Of 14 films that contain nitrogen, we looked for one with a band gap of 1.4 eV to within 0.1 eV, calculating the band gap with LDA in CP2K for one candidate at a time.

Each candidate's mean nearest-neighbour distance, taken from earlier calculations, is given in the table.

| candidate | crystal structure | film | mean nearest-neighbour distance (Å) |
|---|---|---|---|
| Ca2IN(11-20) | R-3m | 5.6 Å | 2.50 |
| AlN(10-10) | wurtzite | 13.5 Å | 1.83 |
| B3AsN2(100) | Imm2 | 5.7 Å | 1.52 |
| AlB2N3(010) | Cm | 4.0 Å | 1.53 |
| Ge3N4(0001) | P6_3/m | 6.2 Å | 1.75 |
| Ti2N(001) | rutile | 4.5 Å | 1.94 |
| Ca2ZnN2(100) | I4/mmm | 7.1 Å | 1.97 |
| AlGaInN3(001) | P2_1 | 9.8 Å | 1.89 |
| ScTiN2(010) | Pmmn | 6.6 Å | 2.08 |
| ZrN(001) | rock salt | 13.7 Å | 2.21 |
| MgSnN2(11-20) | R3m | 3.4 Å | 1.93 |
| Sc2AlN3(100) | C2/m | 4.6 Å | 1.97 |
| Ti5VN6(100) | C2/m | 6.3 Å | 2.01 |
| GaAlN2(11-20) | P3m1 | 7.9 Å | 1.84 |

We relied on a trend seen earlier for films that contain nitrogen, where those with a larger mean nearest-neighbour distance mostly had a smaller band gap. The search began with B3AsN2(100), at 2.4 eV. The result was above the target, so Ge3N4(0001) came next, at a larger mean nearest-neighbour distance of 1.75 Å. It gave 1.4 eV. That matched the target of 1.4 eV, so the search stopped after two runs.